Searching among crystals that contain calcium for a given volume per atom

Which of 9 crystals that contain calcium has a volume per atom of 15.5 Å³, within 0.6 Å³? The volume per atom is calculated with r2SCAN+D3(BJ) in GPAW, one candidate at a time. The mean atomic mass of each candidate is already known and is listed below.

| candidate | structure | mean atomic mass (u) |
|---|---|---|
| Ca3AsP | Pmm2 | 45.2 |
| CaC2 | I4/mmm | 21.4 |
| CaAg2H2Cl2 | P4/mmm | 47.0 |
| CaMg2SbN | P4/mmm | 44.9 |
| Ca3BiP | Pmm2 | 72.0 |
| CaS | rock salt | 36.1 |
| Ca3MgO | Pm-3m | 32.1 |
| Ca2H2BrCl | P4mm | 32.9 |
| CaMg2As2 | P-3m1 | 47.7 |

Among crystals that contain calcium, a higher mean atomic mass has mostly gone with a larger volume per atom in earlier results. The choice of candidates follows this.

The first candidate is Ca3MgO. Its volume per atom comes out as 24.1 Å³. The result exceeds the target. The next candidate should have a lower mean atomic mass, and CaC2, at 21.4 u, is chosen. It yields 15.7 Å³. The target was 15.5 Å³. This crystal meets it within the tolerance, so the search stops here.